# Finding the pressure that gives Al4Ni5Cu3 (P3m1) a chosen volume per atom

My aim was to find the pressure for which the volume per atom of Al4Ni5Cu3 (P3m1) comes to 11.021 Å³ with an accuracy of 0.050 Å³. I did this with PBEsol in GPAW 26.7.0. Runs were possible only at 0, 5, 10, 15 and 20 GPa, so I had to choose from these values.

The first calculation was at 0 GPa, and the result was 11.604 Å³. Because pressure lowers the volume per atom, and my value was too high, I tried 10 GPa next and obtained 11.024 Å³. Because this result is within the tolerance of the target, I did not need any further runs.